# Control of in-plane stress in Zn4S3O (Cm) by biaxial strain in the (010) plane

Calculations with PBEsol in VASP are used to find the biaxial strain in the (010) plane that brings the in-plane stress of Zn4S3O (Cm) to -1.754 GPa within 0.300 GPa. Calculations are available only at the following settings: -2.4, -1.2, +1.2 and +2.4 %.

A first calculation at +1.2 % yields 1.734 GPa.

With the result too high, the next setting is chosen on the side indicated by physics: more stretching needs more tensile stress. The run at -1.2 % returns -1.672 GPa.

This satisfies the tolerance, and the search is concluded.